The aim here is to find the biaxial strain in the (0001) plane that gives Ba2LaTaO6 (R-3) a mean nearest-neighbour distance of 2.1965 Å within 0.0010 Å. All calculations were done with PET-OMat-S in UPET 0.3.1. Only -3, -2, -1 and 0 % can be used as settings.

Starting at 0 %, I obtain 2.2052 Å. I found the value to be too high. As stretching a crystal usually moves its atoms apart, the next setting to try was −1 %, and it gave 2.1960 Å. The value is within the tolerance, so the search was complete after two runs. Interpolated between the calculated points, the setting for exactly 2.1965 Å is roughly −0.95 %.